For MgCO3 (R-3c), the pressure is varied until the lattice parameter a is 4.6061 Å within 0.0040 Å. All runs use PET-MAD-S 1.6 in UPET 0.3.1. Runs are possible only at the following settings: 0, 3, 6 and 9 GPa.

At 9 GPa the result is 4.5603 Å. So far the result is too low, and because pressure usually shortens the lattice parameters, the search moves to 6 GPa: 4.5820 Å. The last two runs, joined by a straight line, put the target at about 2.7 GPa. The run at 3 GPa, nearest available, gives 4.6063 Å. The result is within the tolerance, and the search stops.